Finding a crystal with a given formation energy among crystals of space group Pmmm

The aim was to find, among 14 crystals of space group Pmmm, a crystal with a formation energy of 0.317 eV/atom within 0.070 eV/atom. Calculations used LDA in VASP, one candidate after another. The known mean atomic mass of every candidate is listed below.

```
candidate     mean atomic mass (u)
Cd3SiTe                       98.6
ScZrPb2                      137.6
LiAlPbAs2                     78.2
RbPbIBrCl                    107.0
Ti4TaNbAl9Mo                  50.3
HfSi2SnO8                     40.1
HfTi7Si8                      46.1
TaCoAgRu                     112.2
InAu3Se2                     143.9
Zn3SiTe                       70.4
Hg3SiTe                      151.5
MnCoNi2                       57.8
TiVSi2                        38.7
MnFeCo3Ni3                    58.0
```

For crystals of space group Pmmm, earlier results show that the formation energy is mostly higher where the mean atomic mass is higher. The search made use of this.

MnFeCo3Ni3 was calculated first. It gives 0.002 eV/atom. The value is too low. The next candidate, Zn3SiTe, has a higher mean atomic mass of 70.4 u and gives 0.234 eV/atom. The linear estimate for the mean atomic mass is 74.8 u. Among those left, LiAlPbAs2 is closest, at 78.2 u. Its value is -0.032 eV/atom. LiAlPbAs2 does not follow the rule of thumb, since its result lies further from the target. The mean atomic mass is not the only factor. To raise the result, we chose RbPbIBrCl, whose mean atomic mass is higher (107.0 u). This gives -1.395 eV/atom. For RbPbIBrCl, the value went the wrong way. The mean atomic mass alone does not decide the result. To raise the result, we chose InAu3Se2, whose mean atomic mass is higher (143.9 u). This gives 0.346 eV/atom. This is the crystal that was sought.